### Search over biaxial strain in the (010) plane for a wanted volume per atom of Pt8Si7Ge (Cm)

For Pt8Si7Ge (Cm), the biaxial strain in the (010) plane was sought at which the volume per atom equalled 15.74 Å³ to within 0.01 Å³. The runs used PBE in GPAW. The workflow allowed runs at -0.5, 0, +0.5 and +1 % and at no other settings.

The search began at +0.5 %, which gave 15.67 Å³. The current value was too low, and stretching a crystal usually gives it more volume. Accordingly, +1 % was chosen as the next setting. Its run gave 15.74 Å³. This was within the tolerance of the target, and the search ended after two runs.